We look for a crystal among 11 crystals of two elements whose volume per atom is 14.6 Å³, to within 0.6 Å³. Each candidate is calculated in turn with PBE+D2, using ABINIT. The following table lists the candidates together with their known mean atomic mass.

\begin{tabular}{lr}
\hline
candidate & mean atomic mass (u) \\
\hline
MoS2 (P-3m1) & 53 \\
TiSi (Cmmm) & 38 \\
BN (P6\_3/mmc) & 12 \\
TiAs (zinc blende) & 61 \\
SnO2 (P4\_2/mnm) & 50 \\
ZrB2 (P6/mmm) & 38 \\
YB2 (P6/mmm) & 37 \\
CrB2 (P6/mmm) & 25 \\
CdSe (wurtzite) & 96 \\
TiB2 (P6/mmm) & 23 \\
MgB2 (P6/mmm) & 15 \\
\hline
\end{tabular}

Since earlier results for crystals of two elements show that a higher mean atomic mass mostly goes with a larger volume per atom, the mean atomic mass serves as a guide in this search.

The first candidate is BN, and its volume per atom comes out as 8.4 Å³. To bring the value up, we go to a higher mean atomic mass. The candidate YB2, at 37 u, gives 11.9 Å³. Following a straight line through the last two results, the target should lie near a mean atomic mass of 56 u. The closest remaining candidate, MoS2 at 53 u, gives 18.1 Å³. Since the value is too high, the next candidate is TiSi, with a lower mean atomic mass of 38 u. Its result is 14.4 Å³. This is the crystal that was looked for, so the search ends here.